### Choosing the strain along [001] under uniaxial stress that gives LaMg (CsCl type) a target basal-plane Drude plasma energy

The strain along [001] under uniaxial stress is varied until the basal-plane Drude plasma energy of LaMg (CsCl type) lies within 0.01 eV of 3.71 eV. The basal-plane Drude plasma energy is obtained with r2SCAN in the unnamed plane-wave code. Only the settings -2, -1, +1 and +2 % are available for calculation.

The first run, at +1 %, gives 3.53 eV. This value is too low. One run does not show which way to move, so a second run is made at -2 %. It gives 3.71 eV. At -2 %, the result of 3.71 eV meets the target. This required two runs.